How we set the density of Cu6Pt (R-3m) by changing the pressure

We wanted to find the pressure at which Cu6Pt (R-3m) had a density of 11.46 g/cm³, give or take 0.03 g/cm³. For that we ran PBEsol in VASP. Only the settings 0, 2.5, 5 and 10 GPa are admissible for the calculations.

We opened with a run at 0 GPa. It returned 11.29 g/cm³. At this point the value was too low. We knew that pressure raises the density, so we moved to 5 GPa, which gave 11.59 g/cm³. Joining the last two results with a straight line pointed to about 2.8 GPa for the target. The run at 2.5 GPa, the nearest available setting, gave 11.45 g/cm³. That landed within the tolerance, which ended the search.

For reference, this is every run we made, listed in the order we made them.

```
pressure (GPa)  density (g/cm³)
0                         11.29
5                         11.59
2.5                       11.45
```